### Search among crystals that contain gallium for a specified effective hole mass

This search concerns 11 crystals that contain gallium, of which one with an effective hole mass within 0.03 mₑ of 0.63 mₑ is to be found. Each candidate is evaluated separately in SIESTA 5.4.2 with PBE. All structures were relaxed beforehand with PBEsol, and these geometries were kept for the present calculations. For each candidate, the minimum direct gap has been obtained in earlier calculations. These values are listed here.

```
candidate    structure  minimum direct gap (eV)
AlGa2As3         I-4m2                     0.91
La2ScGaO6       P4/mmm                     2.92
NaGaS2           I-42d                     2.85
ScAlGa2N4        P-42m                     3.05
AlGa4Sb5           R3m                     0.30
Al2Ga3InSb6         Cm                     0.33
GaIn4P5           Imm2                     0.94
ScAl2GaN4         P4mm                     0.73
Al4GaAs5          Imm2                     1.59
AlGa2P3           P3m1                     2.04
Sc2AlGaSb4        P3m1                     0.68
```

The choice of candidates is guided by earlier results for crystals that contain gallium, in which a larger minimum direct gap mostly goes with a larger effective hole mass. ScAl2GaN4 was calculated first and yielded 0.32 mₑ. Being below the target, the result points to a larger minimum direct gap. For Al4GaAs5 (minimum direct gap 1.59 eV), the calculation gave 0.21 mₑ. Contrary to expectation, Al4GaAs5 gave a result further from the target, so the minimum direct gap cannot serve as the sole guide. Further candidates are considered. As the last result is too low, NaGaS2, with a larger minimum direct gap (2.85 eV), was calculated next and gave 0.64 mₑ. The result lies within the tolerance, and the crystal is taken as the one that was looked for.